The question is which of 10 crystals that contain chlorine has a minimum direct gap of 6.250 eV, within 0.100 eV. The minimum direct gap is calculated for one candidate at a time with r2SCAN in GPAW 26.7.0. The structures used were not relaxed with the present method but had been relaxed earlier with rev-vdW-DF2.

The known values of mean atomic mass for all candidates are given in the following table.

| candidate | structure | mean atomic mass (u) |
|---|---|---|
| ZnCl2 | R-3m | 45.43 |
| GaTlBr2Cl2 | C2/m | 84.14 |
| CdPb2Cl6 | P3m1 | 82.17 |
| GaInBr2Cl2 | C2/m | 69.21 |
| In2ICl | Amm2 | 98.00 |
| Tl2ICl | Amm2 | 142.78 |
| CaCl2 | R-3m | 36.99 |
| CdCl2 | R-3m | 61.10 |
| HgCl2 | R-3m | 90.50 |
| Ga2NCl | Pmn2_1 | 47.23 |

Since earlier results for crystals that contain chlorine show that a smaller minimum direct gap is mostly found together with a higher mean atomic mass, the candidates were chosen accordingly.

The search begins with ZnCl2. Its minimum direct gap comes out as 4.965 eV.

Too low a value is obtained, so the search moves to a lower mean atomic mass. CaCl2, at 36.99 u, gives 6.246 eV.

With the target of 6.250 eV matched within tolerance, the search ends at this crystal after two runs.